Which of 11 crystals with the fcc structure has a Young's modulus of 107.66 GPa, within 10.00 GPa? The Young's modulus is calculated with SevenNet-l3i5 in SevenNet 0.13.0, one candidate at a time.

For each candidate, previous calculations provide the mean nearest-neighbour distance, as shown below.

```
candidate  mean nearest-neighbour distance (Å)
Cu                                        2.55
Pt                                        2.81
Re                                        2.78
Fe                                        2.47
Ca                                        3.91
Ir                                        2.74
Ag                                        2.95
Mg                                        3.19
Au                                        2.95
Co                                        2.49
Rh                                        2.72
```

Earlier results for crystals with the fcc structure show that those with a larger mean nearest-neighbour distance mostly have a lower Young's modulus. This guides the choice of candidates.

The first candidate is Ca, whose Young's modulus comes out as 18.64 GPa. The value lies below the target. The next candidate has a smaller mean nearest-neighbour distance: Mg, at 3.19 Å, which gives 25.16 GPa. As the value is below the target, Ag is tried next, having a smaller mean nearest-neighbour distance (2.95 Å). It yields 60.13 GPa. A straight line through the last two results puts the target at a mean nearest-neighbour distance of about 2.62 Å. Of the candidates left, Cu comes nearest (2.55 Å), and it gives 111.18 GPa. This crystal fulfils the requirement. No further candidates are examined.